## Screening crystals of space group P321 for a given value of formation energy

The formation energy of 11 crystals of space group P321 is calculated one by one with MACE-MPA-0 in MACE until one comes within 0.09 eV/atom of -0.81 eV/atom.

Values of the volume per atom for all candidates come from earlier calculations and are shown here.

| candidate | volume per atom (Å³) |
|---|---|
| NbVN2 | 10.530 |
| Zr3Hf3O2 | 17.711 |
| HfSiO4 | 20.574 |
| SiGeO4 | 17.359 |
| ZrTiSi2O8 | 19.932 |
| TiGeO4 | 20.174 |
| Ta5W5N12 | 10.778 |
| TiSiO4 | 19.105 |
| TaNbN2 | 11.345 |
| TiNbN2 | 10.965 |
| ZrSiO4 | 20.816 |

Since earlier results for crystals of space group P321 show that those with a larger volume per atom mostly have a lower formation energy, the volume per atom of each candidate offered a guide to where its formation energy would lie.

1. The first result is that of HfSiO4: -3.14 eV/atom.
2. The result is too low. Turning to a smaller volume per atom, the next candidate is NbVN2 (10.530 Å³), which gives -0.84 eV/atom.

The crystal therefore meets the condition, and no further candidates need to be checked.